At which pressure does the mean nearest-neighbour distance of Sb (R-3m) reach 2.9194 Å, within 0.0010 Å? I answered this with PBEsol calculations in ABINIT. Runs are possible at 0, 1.5, 3 and 4.5 GPa and at no other settings.

At 4.5 GPa the result is 2.9050 Å.
The result so far is too low. Since pressure usually brings the atoms closer together, I moved to 3 GPa, which gives 2.9120 Å.
A straight line through the last two runs reaches the target at about 1.4 GPa. The nearest setting available is 1.5 GPa, which gives 2.9199 Å.
That is within the tolerance, so the search ends here.